### How to tune the density of Al3In3Sb3As2P (Cm) through the pressure

Our goal is a density of 4.777 g/cm³ for Al3In3Sb3As2P (Cm), within 0.009 g/cm³, and the setting we can change is the pressure. We find it by running PBE calculations in CP2K 2026.2. We cannot choose any setting we like here. The only ones we can run are 0, 0.5, 1, 1.5 and 2 GPa.

As a starting point we choose 1.5 GPa, and the calculation gives 4.738 g/cm³. Let us use what we know from physics. The current value is too low, and pressure raises the density. That points us toward 2 GPa, and the calculation gives 4.780 g/cm³.

This is within the tolerance, so we stop. In total the search needed two runs. Interpolation between the calculated points puts the exact value of 4.777 g/cm³ at about 1.964 GPa.